The mean nearest-neighbour distance of YSi (Cmcm) depends on the biaxial strain in the (100) plane. We look for the biaxial strain in the (100) plane at which it equals 2.7143 Å, within 0.0040 Å. All runs use PBE in VASP. The calculations are limited to the settings -2.4, -1.2, 0, +1.2 and +2.4 %.

Start with a run at 0 %. This gives 2.7282 Å.

Physics helps here: stretching a crystal usually moves its atoms apart. The current value is too high. So we move to −1.2 %. Its result is 2.7130 Å.

The result agrees with the target 2.7143 Å within the tolerance. We stop after two runs.